## Progress on finding the pressure that gives Al4In2BiAs4P (P3m1) the wanted density

For Al4In2BiAs4P (P3m1) we set out to find the pressure at which its density reaches 4.98 g/cm³, within 0.02 g/cm³, by calculation with r2SCAN in the unnamed plane-wave code. Our runs are restricted to 0, 1.5, 3, 4.5 and 6 GPa, which means any answer must come from among these points.

The first run, at 4.5 GPa, gave 5.07 g/cm³. The value obtained so far was too high, and since pressure raises the density, the search moved to 3 GPa, which gave 4.97 g/cm³. The result matches the target of 4.98 g/cm³ within the tolerance, and with two runs made the search was finished.